## The lattice parameter a of La2GeI2 (R-3m) as a function of pressure

The question here: at what pressure does the lattice parameter a of La2GeI2 (R-3m) reach 4.39 Å, within 0.01 Å? We answer it with LDA calculations in CP2K 2026.2. Calculations can be done at 0, 2, 4, 6 and 8 GPa and at no other settings.

A first run at 6 GPa comes out at 4.16 Å. We are too low at the moment. Recall that pressure usually shortens the lattice parameters. Following that, we try 2 GPa next, which gives 4.33 Å. From a linear estimate, the target should lie near 0.6 GPa. The closest setting available is 0 GPa, giving 4.39 Å. That is within the tolerance, so the search ends here after three runs.